Which biaxial strain in the (0001) plane gives CdS (wurtzite) a mean nearest-neighbour distance of 2.530 Å, to within 0.001 Å? Runs with PBE+D3(BJ) in SIESTA 5.4.2 settle the question. Only the settings 0, +0.5, +1 and +1.5 % are available for runs.

Run one uses 0 % and returns 2.525 Å.

The current value is too low. From physics we know that stretching a crystal usually moves its atoms apart, so +0.5 % is the sensible next choice. It yields 2.530 Å.

The value is within the tolerance, and the search ends after two runs.